Using the unnamed code at the PBEsol level, I search for the share of S replaced by Te that brings the lattice parameter c of AlAgS2 (P3m1) to 6.7771 Å, with a tolerance of 0.0040 Å. Calculations were feasible at 0, 2.78, 5.56 and 12.5 % and at no other setting.

The initial run at 0 % gives a value of 6.7535 Å.

My first result, obtained at one limit of the settings, was below the target. With only one direction left to explore, I ran 2.78 % next and obtained 6.7786 Å.

This is close enough to 6.7771 Å to meet the tolerance, and I stopped there.